At which pressure does the volume per atom of ZnSn3O4 (P4mm) reach 16.04 Å³, within 0.10 Å³? Runs with PBE+D3(BJ) in GPAW 26.7.0 answer this. The choice is limited to 0, 1.5, 3 and 6 GPa, since calculations are possible at these settings and at no others.

A first run at 1.5 GPa yields 16.25 Å³.

It is known that pressure lowers the volume per atom. Because the current value is too high, the next run used 3 GPa and obtained 15.70 Å³.

Between the adjacent settings 1.5 GPa and 3 GPa the result crosses 16.04 Å³, but neither lands within the tolerance, so no available setting fits. The nearest result is 16.25 Å³, from 1.5 GPa. A straight line through both results meets the target at roughly 2.1 GPa.